## The minimum direct gap of crystals that contain selenium: a targeted search

This protocol describes a search through 14 crystals that contain selenium for a minimum direct gap of 2.99 eV, within 0.10 eV. The candidates are calculated one by one with VASP 6.6.1 at the r2SCAN+rVV10 level. All structures come from a preceding relaxation carried out with r2SCAN. For every candidate, the mean atomic mass is known beforehand. It is given in the following table.

```
candidate,structure,mean atomic mass (u)
Zn3Cd3Te5Se,P3m1,104.20
Ca5SeS4,C2/m,40.76
ZnCdSe2,P-4m2,83.93
ZnAl4CdSe8,C2,65.53
LaCuSeO,P4/nmm,74.36
CdPbTeSe,R3m,131.55
CdPb2SeS2,I4/mmm,111.65
ZnCd2HgSe4,P3m1,100.83
Pb4TeSe3,Cmmm,149.16
Cd2TeSe,Pmn2_1,107.85
ZnCd5SeS5,P2,72.23
LiGaSeS,I2_12_12_1,46.92
Ca3SeS2,P-6m2,43.89
Cd4HgSe5,I-4m2,104.51
```

The choice is guided by earlier results for crystals that contain selenium. In those, crystals with a higher mean atomic mass mostly show a smaller minimum direct gap.

For Cd4HgSe5, the first candidate, the minimum direct gap is 0.58 eV.

We are below the target and go to a lower mean atomic mass: the calculation for Ca5SeS4, with a mean atomic mass of 40.76 u, yields 3.11 eV.

Linear estimate from the last two points: a mean atomic mass of about 43.78 u. The closest remaining candidate is Ca3SeS2, at 43.89 u, and it yields 2.97 eV.

Hence this crystal is the one we set out to find, and the search ends.